## A screen of crystals that contain zirconium by elastic constant C12

Our aim was to find a candidate among 12 crystals that contain zirconium with an elastic constant C12 within 6.0 GPa of 129.8 GPa. The calculations were done one crystal at a time in UPET with PET-OMat-S. For each candidate, the formation energy is known from previous calculations:

| candidate | formation energy (eV/atom) |
|---|---|
| ZrTaGe2 (R-3m) | −0.35 |
| ZrCdBi2 (R-3m) | −0.05 |
| Zr2Ga6C (Fm-3m) | 0.11 |
| ZrTi2NbN4 (P4/mmm) | −1.54 |
| ZrPd5 (F-43m) | −0.41 |
| ZrNbH4 (R-3m) | −0.41 |
| Zr3Hf2N5 (I4/mmm) | −1.81 |
| ZrRu2Si2 (I4/mmm) | −0.77 |
| Zr5Al2C3 (R-3m) | −0.76 |
| ZrMo2CN2 (I4/mmm) | −0.47 |
| ZrFe2Sn (Heusler) | −0.22 |
| ZrTa2N3 (P-6) | −1.35 |

Among crystals that contain zirconium, earlier results show that a lower elastic constant C12 is mostly found where the formation energy is higher. This guided our choice.

The first candidate is ZrTi2NbN4, and its elastic constant C12 comes out as 222.1 GPa.

Since this is too high, the next candidate should have a higher formation energy. We chose Zr5Al2C3 (−0.76 eV/atom) and got 76.5 GPa.

This is lower than we want, so we went to ZrTa2N3, whose formation energy of −1.35 eV/atom is lower. We get 185.3 GPa.

This is too high, so next we tried a crystal with a higher formation energy: ZrRu2Si2, whose formation energy is −0.77 eV/atom. It gives 133.2 GPa.

That is close enough, so this is the one.